Using VASP with PBEsol, we searched for the pressure that brought the density of AlGaAsP (Pmm2) to 3.903 g/cm³, within a tolerance of 0.010 g/cm³. Only the settings 0, 1.5, 3 and 4.5 GPa were available for the calculations.

The search began at 4.5 GPa, which gave 4.117 g/cm³.

It is known that pressure raises the density. As the current value was too high, 1.5 GPa was tried next and yielded 3.983 g/cm³.

A linear estimate from the last two runs placed the target near -0.3 GPa. The run at 0 GPa, the closest available setting, yielded 3.910 g/cm³.

The result was accordingly accepted as matching the target of 3.903 g/cm³, and the search was stopped.